Target: a density of states near the Fermi level of 0.87 states/eV per atom, within 0.03 states/eV per atom, among 10 crystals that contain molybdenum. Candidates were calculated one by one with r2SCAN+SOC in VASP 6.6.1. Before the calculations, the structures were relaxed using r2SCAN. Each candidate's mean atomic mass, already known, is given below.

```
candidate    structure  mean atomic mass (u)
Ba2WMoO6         Fm-3m                 65.04
V2FeMo         Heusler                 63.42
CoNi2Mo2Si4       P3m1                 53.40
Ti3Mo5           Im-3m                 77.92
WMoN2             Pmm2                 76.95
Ta3Mo2          I4/mmm                146.95
Ta3Mo5           Im-3m                127.82
MoO2          P4_2/mnm                 42.65
V3Mo5            Im-3m                 79.07
Mo3Si            Pm-3n                 78.98
```

Among earlier results for crystals that contain molybdenum, those with a higher mean atomic mass mostly have a higher density of states near the Fermi level, which guides the choice here.

The search starts with V2FeMo, giving 0.40 states/eV per atom.

The value is too low, so the next candidate, Ta3Mo5, has a higher mean atomic mass (127.82 u). It yields 0.48 states/eV per atom.

That is too low, so next is a crystal with a higher mean atomic mass: Ta3Mo2, at 146.95 u. It gives 0.86 states/eV per atom.

This meets the target of 0.87 states/eV per atom, so it is the crystal in question.